The task is to find, among 10 crystals that contain magnesium, a crystal whose elastic constant C33 is 49.4 GPa within 10.0 GPa. Calculations with r2SCAN in the unnamed plane-wave code treat one candidate after another. Known from earlier work, the formation energy of each candidate is shown below.

```
candidate,structure,formation energy (eV/atom)
CaMgTi2P4,P4/mmm,-0.8580
MgTiO3,R-3,-3.2439
MgGa2Se4,I-4,-0.9387
Mg5ZnSe6,P4/mmm,-1.2992
Mg3Te2Se,P3m1,-1.1719
BaSr2MgGe2O8,P-3m1,-2.7086
LaMg7,P4/mmm,-0.0382
Mg5ZnO6,P4/mmm,-2.7327
MgSiN2,P3m1,-0.9947
Mg5ZnS6,P4/mmm,-1.5227
```

Earlier results for crystals that contain magnesium show that those with a higher formation energy mostly have a lower elastic constant C33. This guides the choice among the candidates.

1. The calculation for Mg3Te2Se, the first candidate, gives 70.0 GPa.
2. Too high. The next candidate should have a higher formation energy, so we take MgSiN2 (-0.9947 eV/atom). Its result is 336.5 GPa.
3. The result for MgSiN2 moved away from the target, against the rule of thumb. So the formation energy is not all that counts, and the search continues. To lower the result, we choose LaMg7, whose formation energy of -0.0382 eV/atom is higher. The calculation gives 53.7 GPa.

This result lies within the tolerance, which identifies the crystal being searched for.